The pressure is varied for Ge (P6_3/mmc). The aim is a volume per atom of 22.11 Å³, with a tolerance of 0.10 Å³. GPAW computes each run with PBE. The available settings are 0, 1.5, 3 and 6 GPa. No others can be used.

The search begins at 0 GPa. This gives 23.94 Å³.

The value so far is too high. We know that pressure lowers the volume per atom. The next setting is therefore 3 GPa. It gives 22.90 Å³.

From the last two runs, a straight line gives about 5.3 GPa. We take 6 GPa, the nearest setting. It returns 22.04 Å³.

The target of 22.11 Å³ is met within the tolerance. The search stops here.